The aim is to find, among 10 crystals of space group P6_3/mmc, a crystal with a density of 7.8 g/cm³, to within 0.4 g/cm³. Each candidate is calculated in turn with PET-OMat-S in UPET 0.3.1. Below, I list the known mean atomic mass of every candidate.

| candidate | mean atomic mass (u) |
|---|---|
| Ti3Sn | 65.6 |
| CaMg2 | 29.6 |
| Nb2RuC | 74.7 |
| NiSiGe | 53.1 |
| TaMn2 | 96.9 |
| TiRe2 | 140.1 |
| TiMnSb | 74.9 |
| Na3P | 25.0 |
| NbCo2 | 70.3 |
| ScAgO2 | 46.2 |

Guide for the choice: in earlier results for crystals of space group P6_3/mmc, crystals with a higher mean atomic mass have mostly had a higher density.

My first run is for Na3P. The density is 1.8 g/cm³. Since the value falls short, I move to a higher mean atomic mass and choose TiMnSb (74.9 u). The result is 7.3 g/cm³. The result is below the target. Next is TaMn2, whose mean atomic mass is higher at 96.9 u. It gives 12.3 g/cm³. Outcome: no match. By my results and the rule guiding the search, the wanted mean atomic mass lies between 74.9 u and 96.9 u. None of the candidates I have not yet tried falls inside those bounds. The closest was TiMnSb, at 7.3 g/cm³.